# Choosing among crystals of space group P-4m2 by their minimum direct gaps

Problem: find a crystal among 10 crystals of space group P-4m2 with a minimum direct gap of 1.71 eV, within 0.06 eV. Method: calculate the minimum direct gap with PBE in VASP 6.6.1, candidate by candidate.

From earlier calculations we know the volume per atom of each candidate. These values are collected below.

\begin{tabular}{lr}
\hline
candidate & volume per atom (Å³) \\
\hline
Rb3K3Ag2O2 & 33.978 \\
Sc2AlInN4 & 13.907 \\
Rb2Cd2I3Cl3 & 36.667 \\
Cs2Cd2I3Cl3 & 37.483 \\
ZrSnO4 & 11.823 \\
YTaN2F2 & 12.525 \\
CaZn5O6 & 13.182 \\
ZnBeS2 & 17.189 \\
ZrSiO4 & 10.569 \\
HfSn3O8 & 11.766 \\
\hline
\end{tabular}

In crystals of space group P-4m2, as earlier results show, the minimum direct gap is mostly smaller where the volume per atom is larger. This points to which candidate to take.

First, Rb3K3Ag2O2 is calculated. The result is 0.21 eV. Since the value is too low, we choose Sc2AlInN4, whose volume per atom is smaller, at 13.907 Å³. Its result is 1.70 eV. This crystal meets the target of 1.71 eV within the tolerance, so it is the one we wanted.